Choice of a crystal with a prescribed longitudinal speed of sound from crystals that contain silicon

To find which of 11 crystals that contain silicon has a longitudinal speed of sound of 7.78 km/s within 0.10 km/s, I calculated the candidates one by one using UPET 0.3.1 at the PET-OMAD-S level.

The search draws on the known mean atomic mass of each candidate, given in this table.

| candidate | mean atomic mass (u) |
|---|---|
| SrSi (Cmcm) | 58 |
| TiPtSi2 (Pmn2_1) | 75 |
| HfPt3Si4 (Pm) | 110 |
| ZrHfTi2Si2Ge2 (Pm) | 71 |
| W3Si4 (I4/mmm) | 95 |
| Si5Sn3 (C2/c) | 62 |
| SiGe3Sn2N8 (R-3m) | 43 |
| Si4SnC5 (Cm) | 29 |
| Zr3HfSi8 (Amm2) | 56 |
| Si3Ge5Sn2 (R3m) | 68 |
| Pt3WSi4 (Pm) | 110 |

Earlier results for crystals that contain silicon show that those with a higher mean atomic mass mostly have a lower longitudinal speed of sound, and I used this to guide the choice.

I began with HfPt3Si4, which gave 4.43 km/s. With the result too low, a lower mean atomic mass was called for, and Zr3HfSi8 (56 u) came next, giving 6.60 km/s. To bring the value up, I chose SiGe3Sn2N8, whose mean atomic mass is lower at 43 u. Its result was 7.78 km/s. This crystal is the one that was sought, and the search ended after three runs.